Which of these 10 crystals that contain selenium has a minimum direct gap of 0.263 eV, within 0.050 eV? We calculate the minimum direct gap with rSCAN in VASP, one candidate at a time. Keep in mind that the structures were not relaxed with the same method: the relaxation was done with PBEsol.

The mean atomic mass of all candidates is known beforehand and is given in the table.

```
candidate    structure  mean atomic mass (u)
SnSeS              R3m                  76.6
MgPbSeS            R3m                  85.6
GeSn4Te4Se         R3m                 113.7
Ta3NbSe16I2       F222                  97.9
ZnCdSe2           P3m1                  83.9
Zn2CdTe2Se       I-4m2                  96.2
MgZn2CdSe4          Pm                  72.9
Ge4SnTe3Se2         Cm                  95.0
Pb5Te2Se3         C2/m                 152.8
ZnCdSeS            R3m                  72.2
```

Among crystals that contain selenium, a higher mean atomic mass has mostly gone with a smaller minimum direct gap in earlier results. This tells us where to look first.

For ZnCdSe2, our first candidate, the calculation gives 1.248 eV. Since we are above the target, we move to a higher mean atomic mass. The candidate is GeSn4Te4Se (113.7 u), and it gives 0.221 eV. So this crystal fits the target within the tolerance, and we stop here.